### Lattice parameter b of SnSiO4 (Pmma) and the pressure required for a given value

Which pressure gives SnSiO4 (Pmma) a lattice parameter b of 5.66 Å, to a tolerance of 0.01 Å? Runs with PET-MAD-S 1.6 in UPET settle the question. The settings open to calculation are restricted to 0, 1.5, 3, 4.5 and 6 GPa.

At 0 GPa, the starting point, the result is 5.69 Å.

The search has so far produced a value that is too high. Because pressure usually shortens the lattice parameters, it proceeds to 3 GPa, where the result is 5.63 Å.

Linear estimation from the last two runs suggests 1.5 GPa. Taking the nearest available setting, 1.5 GPa, one obtains 5.66 Å.

The result meets the target within the tolerance, and the search stops here, after three runs.